**Required biaxial strain in the (001) plane for a target lattice thermal conductivity at 300 K in BAs (zinc blende)**

We need the biaxial strain in the (001) plane that brings the lattice thermal conductivity at 300 K of BAs (zinc blende) to 894.82 W/(m K), within 8.00 W/(m K). Runs are made with PET-OMat-S in UPET. Runs are possible at -1.5, 0, +1.5 and +3 % only.

We begin at 0 % and get 1020.18 W/(m K).

The value is above target. To find the direction, we run at +3 %. Result: 890.36 W/(m K).

The run at +3 % gives 890.36 W/(m K). This is within tolerance. Done in two runs.